This entry determines the pressure at which InP (zinc blende) attains an isotopically pure lattice thermal conductivity at 300 K of 64 W/(m K), within a tolerance of 1 W/(m K). The calculations use PBEsol and were run in VASP. The available settings are restricted to 0, 1.5, 3 and 6 GPa, and no intermediate values can be computed.

The search begins at 0 GPa, where the value obtained is 67 W/(m K). The next run uses 1.5 GPa and gives 64 W/(m K). It was chosen because the first run, at a setting at one end of the range, had given a value that was too high, which left only settings on one side. It agrees with the target of 64 W/(m K) within the tolerance, which concludes the search.